### Biaxial strain in the (0001) plane needed for a target volume per atom of Ga3InSbN3 (P3m1)

The question is at which biaxial strain in the (0001) plane the volume per atom of Ga3InSbN3 (P3m1) comes to 15.71 Å³, within 0.02 Å³. The runs use rev-vdW-DF2 in VASP 6.6.1. Only the settings -1.5, -1, -0.5 and 0 % can be computed.

The search starts at 0 %. The result is 15.98 Å³.

The value so far is too high. Since stretching a crystal usually gives it more volume, the next setting is -1 %. It gives 15.71 Å³. The target 15.71 Å³ is met within the tolerance. The search ends here.